Question: which of the 14 crystals of space group I-4m2 has a band gap of 1.743 eV, within 0.200 eV? The band gap is calculated with PBE0@PBE in GPAW, one candidate at a time. The geometries used here come from a relaxation with PBEsol. Each candidate, with its mean atomic mass, which is already known:

```
candidate	mean atomic mass (u)
Al2InAs3	65.6
ZnCd2Te3	112.2
ZnCd2S3	64.4
ZnCd2Se3	87.9
MgCd2SeS2	65.4
In2BP3	55.6
KLiZnS2	35.1
Al2InSb2As	81.2
GeSnO4	42.6
ZrHfO4	55.6
HfSiO4	45.1
Al2InN3	35.1
Zn2HgS3	71.3
Zn2CdS3	56.6
```

Earlier results for crystals of space group I-4m2 show that those with a higher mean atomic mass mostly have a smaller band gap. This guides the choice among the candidates.

First candidate: Al2InN3, with a band gap of 3.576 eV. Too high. Next candidate, higher in mean atomic mass: Zn2CdS3 (56.6 u), with 3.479 eV. Since the last result is too high, the next candidate has a higher mean atomic mass: Al2InSb2As, at 81.2 u, giving 1.605 eV. This crystal is the one sought, and the search ends.